One by one, 9 crystals that contain calcium are calculated with PET-OMAD-S in UPET, with the goal of finding a longitudinal speed of sound of 5.10 km/s within 0.10 km/s. The volume per atom of every candidate is already known from earlier calculations and is collected below.

| candidate | volume per atom (Å³) |
|---|---|
| SrCa3S4 (Pm-3m) | 23.5 |
| CaCN2 (R-3m) | 14.3 |
| Ca2Sb (I4/mmm) | 30.4 |
| SrCa3Pb12 (Im-3m) | 29.1 |
| CaMoS4 (I4_1/a) | 22.9 |
| CaCl2 (fluorite) | 24.2 |
| CaMgCdSb2 (P3m1) | 27.7 |
| K5Ca2Bi3 (I4/mmm) | 40.1 |
| CaPd2P2 (Fmmm) | 16.3 |

The choice of candidates is guided by earlier results for crystals that contain calcium, in which a larger volume per atom usually came with a lower longitudinal speed of sound.

The search starts with CaCN2, whose longitudinal speed of sound is found to be 6.29 km/s. This is too high, so a crystal with a larger volume per atom is chosen next: CaMoS4, with a volume per atom of 22.9 Å³. It gives 4.39 km/s. This is too low, so a crystal with a smaller volume per atom is chosen next: CaPd2P2, with a volume per atom of 16.3 Å³. It gives 5.42 km/s. After three runs, the search closes without finding the crystal it was looking for. Judging from the results and the guiding rule, that crystal should have a volume per atom somewhere between 16.3 Å³ and 22.9 Å³, yet no remaining candidate lies in this interval. The nearest value obtained was 5.42 km/s, for CaPd2P2.